### A search of crystals that contain antimony for a prescribed density

The target is a density of 4.74 g/cm³, with a tolerance of 0.20 g/cm³, and the candidates are 14 crystals that contain antimony. Their density is calculated individually with PET-OMat-S in UPET 0.3.1.

For all candidates the mean atomic mass is available in advance. It is listed below.

\begin{tabular}{lr}
\hline
candidate & mean atomic mass (u) \\
\hline
GaInSb2 (P4/mmm) & 107 \\
In2SbAs (R3m) & 107 \\
GaIn2SbAsP (Pc) & 88 \\
BaHfBiSb (R3m) & 162 \\
HgSbS2 (R-3m) & 97 \\
Nb6BiSb (Pm-3) & 111 \\
Sr2MnReSb4 (I-4m2) & 113 \\
In6Sb5As (Cm) & 114 \\
BSbP2 (R3m) & 49 \\
In2B3Sb5 (R3m) & 87 \\
AlGa2In2Sb5 (I-4m2) & 100 \\
Ca3VSbO7 (I4mm) & 34 \\
AlBSb2 (P3m1) & 70 \\
AlBSbAs (Cm) & 59 \\
\hline
\end{tabular}

In earlier results for crystals that contain antimony, the mean atomic mass and the density mostly rise together, a higher mean atomic mass corresponding to a higher density. This trend directs the search.

The first candidate is In2B3Sb5, whose density comes out as 6.01 g/cm³. The value lies above the target. Choosing a lower mean atomic mass, the next candidate is AlBSbAs at 59 u, giving 4.57 g/cm³. Since this crystal matches the target of 4.74 g/cm³, the search concludes with it.